Which pressure gives YIr2Si2 (I4/mmm) a lattice parameter a of 4.0593 Å, within 0.0040 Å? Calculations with SevenNet-0 in SevenNet will tell us. Before guessing, remember that the setting can only be 0, 3, 6 and 9 GPa, because those are the runs we are able to do.

First we try 0 GPa, which gives 4.0832 Å. So far the result is too high. We know that pressure usually shortens the lattice parameters. That points us to 3 GPa, which comes out at 4.0574 Å. Here the result is inside the tolerance, and the search is done after two runs. An interpolation between the runs gives about 2.78 GPa as the setting for exactly 4.0593 Å.